The question is at which pressure the volume per atom of Rb4PCl (P-6m2) reaches 30.719 Å³. A tolerance of 0.200 Å³ is allowed. Calculations with PBEsol in Quantum ESPRESSO answer it. Only the following settings can be computed: 0, 0.5, 1 and 2 GPa.

We start at 0 GPa. The result is 34.862 Å³. The value so far is too high. We know that pressure lowers the volume per atom. The next setting is therefore 1 GPa. It gives 32.475 Å³. A linear estimate puts the target at about 1.74 GPa. The closest setting we can use is 2 GPa. This yields 30.838 Å³. This is within the tolerance. The search ends.